The search seeks, among 12 crystals that contain sulfur, one with a density of 5.3 g/cm³ to within 0.1 g/cm³, calculating each candidate in turn with MACE-MPA-0 in MACE.

The table lists the known mean atomic mass of every candidate.

```
candidate   structure  mean atomic mass (u)
Ti2MoSnS8        C2/m                 47.24
KInS2          I4/mcm                 54.51
InS            I4/mcm                 73.44
Al2TeS         P4/mmm                 53.41
Cd4Se3S            Cm                 89.83
SiS2               C2                 30.74
Pd3PtS4          Fmmm                 80.32
ScAl2GaS6          R3                 36.10
Mg2Cd2SeS3       Amm2                 56.07
ZrSnS4          P-4m2                 56.36
LiDyS2           R-3m                 58.39
SrCd4S5          R-3m                 69.76
```

Among crystals that contain sulfur, a higher mean atomic mass has mostly gone with a higher density in earlier results. The choice of candidates follows this rule.

The first calculation, of Mg2Cd2SeS3, yields 3.6 g/cm³. To raise the result, Pd3PtS4, with a higher mean atomic mass of 80.32 u, is calculated next: 6.9 g/cm³. The last two results, joined by a straight line, point to a mean atomic mass near 68.56 u. Among those left, SrCd4S5 at 69.76 u is closest, and it gives 5.2 g/cm³. This crystal is therefore the one sought, and the search ends.